We are given 15 crystals that contain vanadium and wish to find one whose elastic constant C11 lies within 10 GPa of 141 GPa. The elastic constant C11 is computed for a single candidate at a time, with r2SCAN in the unnamed plane-wave code. For each candidate the volume per atom has been calculated before, and the values are listed in the table.

| candidate | structure | volume per atom (Å³) |
|---|---|---|
| TaVWC2 | R3m | 11.4 |
| Ta2VN3 | P-6m2 | 10.1 |
| TaNbV2C4 | P4/mmm | 10.2 |
| V6CoRh | Pm-3 | 12.9 |
| VO | Pm-3m | 9.8 |
| V7Cu | I4/mmm | 13.0 |
| K2TaVO6 | Fm-3m | 11.8 |
| HfNbV2N4 | P-6m2 | 9.8 |
| TaVRuW | F-43m | 15.0 |
| HfNb2VN4 | P-6m2 | 10.4 |
| VAu3 | Cu3Au type | 17.1 |
| VRu3 | Cu3Au type | 13.4 |
| VSiC2 | P3m1 | 10.9 |
| HfVWC2 | R3m | 12.0 |
| Ta2NbVC2 | P3m1 | 13.2 |

In earlier results for crystals that contain vanadium, those with a larger volume per atom have mostly had a lower elastic constant C11, so we choose candidates with this in mind.

For the first candidate, TaVRuW, we obtain an elastic constant C11 of 481 GPa.

That is too high, so we turn to a crystal with a larger volume per atom: VAu3, whose volume per atom is 17.1 Å³. It gives 145 GPa.

This crystal is therefore the one we wanted, found after two runs.